Candidates from a set of 15 sheets that contain chlorine are calculated one at a time with PBEsol in VASP, until one shows an ionisation energy of 6.402 eV within 0.070 eV. Earlier calculations provide the band gap for every candidate, as the following table shows.

```
candidate     band gap (eV)
TiCdCl6               2.029
CaHCl                 3.756
MnCdCl4               1.873
MnNiCl4               0.317
MgGeBr5Cl             1.755
BiClO                 2.715
CaCdCl4               4.128
MgCdICl3              3.248
SbCl3                 2.785
YCl3                  5.065
AlCl3                 5.585
CuCl2                 0.000
Mg3SiPb2Cl18          1.702
YClO                  4.966
ZnCdCl4               4.121
```

The choice follows a trend from earlier results for sheets that contain chlorine: those with a larger band gap mostly show a higher ionisation energy.

We start with SbCl3, whose ionisation energy comes out at 7.085 eV. To bring the value down, we select Mg3SiPb2Cl18, whose band gap of 1.702 eV is smaller, and obtain 7.887 eV. The result for Mg3SiPb2Cl18 moves away from the target, against the rule of thumb, so band gap alone does not determine the outcome. We continue the search. Being above the target, this points to a crystal with a smaller band gap, and CuCl2, at 0.000 eV, yields 6.420 eV. This crystal is the one sought, and the search ends.